How the lattice parameter a of ZnCd5O6 (P-3m1) responds to pressure

The aim is to find the pressure at which the lattice parameter a of ZnCd5O6 (P-3m1) reaches 3.2268 Å, within 0.0060 Å. Calculations with LDA in CP2K 2026.2 answer this. Runs were possible only at the settings 0, 5, 10 and 20 GPa.

At 0 GPa, the calculation yields 3.2429 Å.

The result so far is too high. It is known that pressure usually shortens the lattice parameters. The next run therefore uses 5 GPa. It gives 3.2116 Å.

The settings 0 GPa and 5 GPa are neighbours, and their results bracket the target of 3.2268 Å. Both results miss the tolerance. The closest result, 3.2116 Å, comes from 5 GPa. Interpolating linearly between the two gives an estimate of about 2.6 GPa.